Searching among films that contain aluminium for a given electron affinity

Among 11 films that contain aluminium, we seek one whose electron affinity is 3.86 eV, to within 0.08 eV. Each candidate is calculated in turn with r2SCAN, using the unnamed code. Earlier calculations provide the band gap for every candidate. These values are collected below.

| candidate | crystal structure | film | band gap (eV) |
|---|---|---|---|
| AlSiP3(001) | Pnma | 9.1 Å | 0.5 |
| AlCuO2(10-10) | P6_3/mmc | 7.4 Å | 1.7 |
| AlN(10-10) | wurtzite | 16.2 Å | 3.3 |
| AlGaInP3(110) | C222_1 | 5.3 Å | 1.3 |
| Li3Al2GaO6(010) | C2/m | 4.3 Å | 3.1 |
| LiAlO2(11-20) | R-3m | 8.4 Å | 4.2 |
| K2NaAlF6(110) | Fm-3m | 5.7 Å | 6.3 |
| ScAlGaN3(11-20) | P3m1 | 6.4 Å | 2.3 |
| KAlBrF3(100) | – | 7 Å, Br at the surface | 5.1 |
| Al4C3(11-20) | R-3m | 8.3 Å | 1.2 |
| Sc2AlCu3O6(11-20) | – | 10 Å, Al at the surface | 2.5 |

The choice is guided by a tendency seen in earlier results for films that contain aluminium: a larger band gap mostly goes with a smaller electron affinity.

1. The first calculation, for AlN(10-10), yields an electron affinity of 2.53 eV.
2. As the result is too low, we proceed to AlGaInP3(110), whose band gap of 1.3 eV is smaller. The calculation gives 3.42 eV.
3. This is too low, so a crystal with a smaller band gap is taken next: AlSiP3(001), with a band gap of 0.5 eV. It gives 4.91 eV.
4. Assuming a straight-line relation between the last two results, we arrive at a band gap of about 1.1 eV. Taking Al4C3(11-20), at 1.2 eV the nearest remaining, we find 3.65 eV.

Consider what the calculations have established. By the guiding rule and the values already obtained, the sought crystal ought to have a band gap lying between 0.5 eV and 1.2 eV. Among the candidates not yet examined, none does. The search therefore finds no crystal, and the nearest result remains 3.65 eV for Al4C3(11-20).